Target: a Debye temperature of 280 K, within 20 K, among 10 crystals of space group R-3m. Each candidate is calculated in turn using WC in SIESTA.

Listed below is the mean atomic mass of each candidate, known beforehand.

```json
[
  {"candidate": "LiPd", "mean atomic mass (u)": 56.7},
  {"candidate": "MgGeN2", "mean atomic mass (u)": 31.2},
  {"candidate": "MgSnN2", "mean atomic mass (u)": 42.8},
  {"candidate": "Sn2SeS3", "mean atomic mass (u)": 68.8},
  {"candidate": "ZnPbS2", "mean atomic mass (u)": 84.2},
  {"candidate": "In2BrCl", "mean atomic mass (u)": 86.2},
  {"candidate": "MgPbN2", "mean atomic mass (u)": 64.9},
  {"candidate": "TiCuO2", "mean atomic mass (u)": 35.9},
  {"candidate": "Tl2BrCl", "mean atomic mass (u)": 131.0},
  {"candidate": "NiO", "mean atomic mass (u)": 37.3}
]
```

Among crystals of space group R-3m, a higher mean atomic mass has mostly gone with a lower Debye temperature in earlier results. The choice follows this.

The first candidate is LiPd, with a Debye temperature of 312 K. The last result is too high, so a crystal with a higher mean atomic mass comes next: MgPbN2, at 64.9 u. It gives 475 K. MgPbN2 runs against the expected trend and moves away from the target. Other factors besides the mean atomic mass play a part. The search continues. As the value is above the target, In2BrCl is chosen next for its higher mean atomic mass of 86.2 u. It yields 122 K. The straight line through the two latest results meets the target at a mean atomic mass near 76.7 u. The next candidate, ZnPbS2 (84.2 u), returns 267 K. This crystal is the one sought, and the search ends.